## Screening of crystals with the Heusler structure for a set density of states near the Fermi level

Among 8 crystals with the Heusler structure, a crystal with a density of states near the Fermi level of 0.85 states/eV per atom, within 0.02 states/eV per atom, is sought. Each density of states near the Fermi level comes from a PBE calculation in GPAW, done one candidate after another. Structures used here come from an earlier relaxation with LDA.

For every candidate, the mean atomic mass is known in advance:

| candidate | mean atomic mass (u) |
|---|---|
| InAuPd2 | 131 |
| Li2AgSn | 60 |
| AlCo2Mo | 60 |
| AlNi2Mo | 60 |
| AuPd2Bi | 155 |
| AuHgPd2 | 153 |
| AlOs2Mo | 126 |
| AlFe2Mo | 59 |

The choice is guided by earlier results for crystals with the Heusler structure: those with a higher mean atomic mass mostly have a lower density of states near the Fermi level.

1. Starting with AlNi2Mo, the density of states near the Fermi level comes out as 0.80 states/eV per atom.
2. AlFe2Mo follows, as its mean atomic mass of 59 u is lower and the last result was too low. The result is 0.86 states/eV per atom.

With the target of 0.85 states/eV per atom met within the tolerance, this crystal is the one that was looked for.